# Searching films with (100) faces for a target surface energy

Using PET-OMat-S in UPET, we calculate the surface energy of 11 films with (100) faces one by one until we find a value within 0.060 J/m² of 2.399 J/m².

The mean nearest-neighbour distances of the candidates, known from earlier calculations, are as follows:

| candidate | crystal structure | film | mean nearest-neighbour distance (Å) |
|---|---|---|---|
| Nb3MoCN2(100) | I4mm | 10.9 Å | 2.122 |
| CoGe(100) | C2/m | 5.8 Å | 2.363 |
| AlGa4Sb5(100) | Imm2 | 8.8 Å | 2.682 |
| InAu3(100) | Pmmn | 7.2 Å | 2.933 |
| Hg5Te3Se2(100) | Imm2 | 4.6 Å | 2.689 |
| HfTiN2(100) | C2/m | 13.9 Å | 2.100 |
| Ba2TiMnSb4(100) | I-4m2 | 11.1 Å | 2.976 |
| NiCu2(100) | Immm | 3.7 Å | 2.426 |
| CeNi2SiGe(100) | I4mm | 8.2 Å | 2.403 |
| TiMoSi3Ge(100) | C2 | 8.3 Å | 2.523 |
| ZrCuSiAs(100) | P4/nmm | 5.5 Å | 2.527 |

Earlier results for films with (100) faces show that those with a larger mean nearest-neighbour distance mostly have a lower surface energy. We use this to guide the choice of the next candidate. Starting with Ba2TiMnSb4(100), we obtain 0.613 J/m². Too low. We move to a crystal with a smaller mean nearest-neighbour distance, namely CoGe(100) (2.363 Å), which gives 1.662 J/m². To bring the value up toward the target, we try a smaller mean nearest-neighbour distance. HfTiN2(100), at 2.100 Å, gives 2.395 J/m². This is close enough to the target, and the search among the candidates ends here after three runs.